## Crystals that contain aluminium screened by estimated Vickers hardness

We have 15 crystals that contain aluminium to choose from. We want one with an estimated Vickers hardness of 5.5 GPa, give or take 0.4 GPa. Each candidate is calculated in turn with SevenNet-0+D3(BJ) in SevenNet.

From earlier calculations, each candidate has a known bulk modulus. The table collects them.

```json
[
  {"candidate": "Al5As4P", "structure": "R3m", "bulk modulus (GPa)": 79.2},
  {"candidate": "AlGaInP3", "structure": "Cm", "bulk modulus (GPa)": 80.9},
  {"candidate": "AlGa3Sb2As2", "structure": "P3m1", "bulk modulus (GPa)": 55.0},
  {"candidate": "Al2SbAs", "structure": "Pmm2", "bulk modulus (GPa)": 61.9},
  {"candidate": "AlIn6Sb7", "structure": "R3", "bulk modulus (GPa)": 43.4},
  {"candidate": "AlN", "structure": "wurtzite", "bulk modulus (GPa)": 199.3},
  {"candidate": "AlGa3In2N6", "structure": "P3m1", "bulk modulus (GPa)": 168.9},
  {"candidate": "Al2AsP", "structure": "R3m", "bulk modulus (GPa)": 87.3},
  {"candidate": "Al5Sb4As", "structure": "Imm2", "bulk modulus (GPa)": 57.9},
  {"candidate": "Al2InP3", "structure": "Imm2", "bulk modulus (GPa)": 85.8},
  {"candidate": "Al4SbAs3", "structure": "Cm", "bulk modulus (GPa)": 67.4},
  {"candidate": "AlGa4As4P", "structure": "R3m", "bulk modulus (GPa)": 69.3},
  {"candidate": "AlGaBP3", "structure": "Pm", "bulk modulus (GPa)": 97.8},
  {"candidate": "Al2Ga2InP5", "structure": "Imm2", "bulk modulus (GPa)": 81.8},
  {"candidate": "AlGaInN3", "structure": "Cc", "bulk modulus (GPa)": 175.8}
]
```

We can lean on earlier results for crystals that contain aluminium. In those, crystals with a higher bulk modulus mostly had a higher estimated Vickers hardness. The choice follows this trend.

Our first calculation is for AlGaInN3. It gives 12.5 GPa.

This is too high, so we go to a crystal with a lower bulk modulus. That is Al2AsP, with 87.3 GPa. Its result is 4.9 GPa.

A straight line through the last two results puts the target at a bulk modulus of about 94.3 GPa. Of the crystals left, AlGaBP3 comes nearest, at 97.8 GPa. It gives 5.3 GPa.

The search is over after three runs: this crystal is the one we were looking for.